In this example we ask at which strain along [100] under uniaxial stress the volume per atom of HfO2 (P4_2/nmc) reaches 11.301 Å³, within 0.005 Å³. We answer the question with calculations using MACE-MPA-0 in MACE. Only the settings -1.6, -0.8, 0, +0.8 and +1.6 % are available for the calculations.

The first run, at 0 %, gives 11.251 Å³.

The current value is too low. From physics we expect the following: stretching a crystal usually gives it more volume. Following this, we continue with +0.8 % and obtain 11.276 Å³.

A straight line through the last two results reaches the target at about +1.60 %. The nearest available setting is +1.6 %, which gives 11.304 Å³.

This is within the tolerance of the target, so the search ends here after three runs.